**Selecting from crystals of space group P-3m1 that contain carbon by density**

Question: which of 10 crystals of space group P-3m1 that contain carbon has a density of 12.881 g/cm³, within 0.200 g/cm³? The density is calculated for one candidate at a time with r2SCAN in VASP. The mean atomic mass is already known for each candidate:

```json
[
  {"candidate": "ZrTa2C3", "mean atomic mass (u)": 81.5},
  {"candidate": "Hf3TiAl2C2", "mean atomic mass (u)": 82.7},
  {"candidate": "TiTa2C3", "mean atomic mass (u)": 74.3},
  {"candidate": "Mo4BP2C", "mean atomic mass (u)": 58.6},
  {"candidate": "HfTa2C3", "mean atomic mass (u)": 96.1},
  {"candidate": "ZrTa5C6", "mean atomic mass (u)": 89.0},
  {"candidate": "Na2PdC2", "mean atomic mass (u)": 35.3},
  {"candidate": "HfTa5C6", "mean atomic mass (u)": 96.3},
  {"candidate": "ZrNb3C2N2", "mean atomic mass (u)": 52.7},
  {"candidate": "Ta5AlC6", "mean atomic mass (u)": 83.6}
]
```

Guide for the search: in crystals of space group P-3m1 that contain carbon, earlier results pair a higher mean atomic mass mostly with a higher density.

For Na2PdC2, calculated first, the result is 3.285 g/cm³. Since the value is below the target, ZrTa5C6 follows, with its higher mean atomic mass of 89.0 u. It gives 12.935 g/cm³. This crystal is the one sought. Search complete.